### Which share of As replaced by P brings the lattice parameter a of AlAs (rock salt) to a set value?

You vary the share of As replaced by P for AlAs (rock salt) until its lattice parameter a comes to 5.25 Å within 0.01 Å. The calculations run in VASP with rSCAN. You can run the calculation only at 0, 25, 50, 75 and 100 %.

You start at 25 % and obtain 5.20 Å.

The value is below the target. A single run gives no direction, so you try 50 % next and get 5.15 Å.

The direction was wrong. A run at 0 %, on the opposite side, gives 5.25 Å.

With this result the search is complete.

All runs from the steps above appear in the next table, in the order in which they were made.

```
share replaced (%)  a (Å)
25                   5.20
50                   5.15
0                    5.25
```